Using MACE-MPA-0 in MACE 0.3.16, we calculate the density of candidates from a set of 12 crystals that contain niobium, one at a time, until one lies within 0.20 g/cm³ of 6.66 g/cm³.

The table below lists the mean atomic mass of each candidate, which is already known.

```
candidate   structure  mean atomic mass (u)
TaNb3C2N2        Pmm2                    64
ScNbO4         Pmc2_1                    34
TiNbCN            R3m                    42
MgNb2O6      P4_2/mnm                    34
Nb3CoAgMo3         R3                    92
NbO2             Pa-3                    42
ZrNbN2           Imma                    53
Nb4VN5         I4/mmm                    49
NbSe        NiAs type                    86
BaNb2PbO6       Fm-3m                    63
NbO2             Pbca                    42
TaNbN2           Pmma                    75
```

We can use a trend from earlier results here. For crystals that contain niobium, those with a higher mean atomic mass mostly also have a higher density. The search begins with ScNbO4. Its density is 4.88 g/cm³. The value is below the target, so we go to a higher mean atomic mass. ZrNbN2, with 53 u, gives 7.58 g/cm³. The last two results give a linear estimate of about 47 u for the mean atomic mass. Of the crystals still left, Nb4VN5 is closest at 49 u. Its result is 7.71 g/cm³. The result for Nb4VN5 breaks the rule of thumb, a reminder that the mean atomic mass is not the only factor. The search continues. We are above the target. The next crystal, TiNbCN, has a lower mean atomic mass (42 u) and gives 6.63 g/cm³. TiNbCN, with 6.63 g/cm³, meets the target of 6.66 g/cm³. That took four runs.